Search over biaxial strain in the (001) plane for a target volume per atom in Pb6Te3SeS2 (Pmmm)

We looked for the biaxial strain in the (001) plane at which Pb6Te3SeS2 (Pmmm) has a volume per atom of 32.27 Å³, to within 0.06 Å³, using PET-OMat-S in UPET. Only the settings -1.5, -0.75, 0, +0.75 and +1.5 % were available for the runs.

The search began at 0 %. The result was 31.99 Å³. Because stretching a crystal usually gives it more volume and the last result was too low, the next setting followed directly: +1.5 %. Its run gave 32.55 Å³. Drawing a straight line through the last two results put the target near +0.75 %. The closest setting we could use was +0.75 %. It gave 32.27 Å³. This was within the tolerance, so the search ended after three runs.